Reaching a target band gap for AlN (wurtzite) by adjusting the share of Al replaced by B

The target is a band gap of 4.097 eV for AlN (wurtzite). A deviation of up to 0.040 eV is acceptable. We change the share of Al replaced by B and calculate with PBEsol in VASP. Only the following settings can be chosen for a run: 0, 16.7, 66.7, 83.3 and 100 %.

We begin at 100 %. The first run gives 4.948 eV. The first run sat at one end of the range of settings, and its result came out too high. That leaves settings on one side only. The next run, at 83.3 %, gives 4.920 eV. The last step went the right way. It did not go far enough. So we continue to 16.7 %, which gives 4.444 eV. The result got closer to the target. It still has not reached it. We go on to 0 % and get 4.112 eV. The result at 0 % is 4.112 eV. That lies within the tolerance. The search ends here.